### Crystals that contain bromine screened by formation energy

The search covers 9 crystals that contain bromine. Goal: a formation energy of −0.8171 eV/atom, within 0.0700 eV/atom. Each candidate is run separately with PBEsol in CP2K.

Earlier calculations give the mean nearest-neighbour distance of each candidate:

```
candidate          mean nearest-neighbour distance (Å)
Rb2SeBr6 (Fm-3m)                                  2.84
KSn2Br5 (I4/mcm)                                  2.98
Ca4IBr7 (Cm)                                      2.90
PdSnBr6 (R-3)                                     2.56
Ni2BrN (P-6m2)                                    2.21
Bi2Sb2P3Br3 (Cm)                                  2.65
CsKIBr (P4mm)                                     3.42
Cs2TeBr5Cl (I4mm)                                 2.95
SrPbPBr (Pmm2)                                    2.83
```

The choice rests on earlier results for crystals that contain bromine. There, the formation energy is mostly lower where the mean nearest-neighbour distance is larger.

Starting with Rb2SeBr6 gives −1.1441 eV/atom. The last result is below the target, so the search moves to a smaller mean nearest-neighbour distance. Bi2Sb2P3Br3, with 2.65 Å, gives −0.0209 eV/atom. Joining the last two results by a straight line points to a mean nearest-neighbour distance of roughly 2.78 Å. SrPbPBr lies nearest with 2.83 Å and yields −0.7424 eV/atom. No match was found. Given the rule that guided the search and the values found so far, the mean nearest-neighbour distance of the wanted crystal should fall between 2.83 Å and 2.84 Å. Every untried candidate lies outside that range. The nearest value came from SrPbPBr, at −0.7424 eV/atom.